Finding the share of I replaced by Cl that gives KI (rock salt) a target lattice parameter a

At which share of I replaced by Cl does the lattice parameter a of KI (rock salt) reach 7.18 Å, within 0.03 Å? We answer this with PBE+SOC calculations in SIESTA 5.4.2. The available settings are 0, 25, 50 and 75 %, and no others can be used for a run.

The starting run at 25 % comes out at 7.01 Å. Too low. With only one point we do not yet know which way to move, so we run at 75 % and get 6.64 Å. From the last two runs, a straight line suggests 2 %. We take the nearest available setting, 0 %, and obtain 7.16 Å. This matches the target of 7.18 Å within the tolerance, so the search stops after three runs.